The task is to find, among 9 crystals that contain cadmium, one whose elastic constant C13 is 88.37 GPa to within 2.00 GPa. Each candidate is calculated in turn with MACE-MPA-0 in MACE. The table below lists the formation energy for each candidate, taken from earlier calculations.

| candidate | structure | formation energy (eV/atom) |
|---|---|---|
| In4CdAs4Se | R3m | −0.318 |
| ZnCd2Te3 | P3m1 | −0.478 |
| Sc2CdSi2O8 | P-3c1 | −2.917 |
| Zn5CdO6 | P3m1 | −1.478 |
| Zn3CdO4 | P-4m2 | −1.446 |
| NaCdAgSiS4 | I-4 | −0.673 |
| Mg3CdO4 | P-4m2 | −2.330 |
| Cd3HgTe2S2 | P3m1 | −0.434 |
| ZnCd2SnO4 | P3m1 | −1.190 |

For crystals that contain cadmium, earlier results suggest that the elastic constant C13 tends to be lower when the formation energy is higher. We let this guide the search.

Starting with In4CdAs4Se, we find an elastic constant C13 of 31.47 GPa. Too low. We therefore choose Mg3CdO4, whose formation energy is lower (−2.330 eV/atom), and find 89.35 GPa. Since this crystal meets the target, the search is finished after two runs.